For PtRu (WC type), the thickness of a film with (11-20) faces is sought at which the surface energy comes to 1.679 J/m² (within 0.020 J/m²). The runs use SevenNet-l3i5 in SevenNet. Runs are possible only at the following settings: 4.1, 5.5, 6.9 and 8.2 Å.

First run: 4.1 Å, giving 2.013 J/m². With the first run at the edge of the range already too high, the remaining candidates all lie on one side. The next is 5.5 Å, with 1.824 J/m². The last step went the right way but not far enough. The next run, at 6.9 Å, gives 1.760 J/m². The step helped but did not reach the target. A run further on, at 8.2 Å, yields 1.686 J/m². That is within the tolerance. The search stops here, after four runs.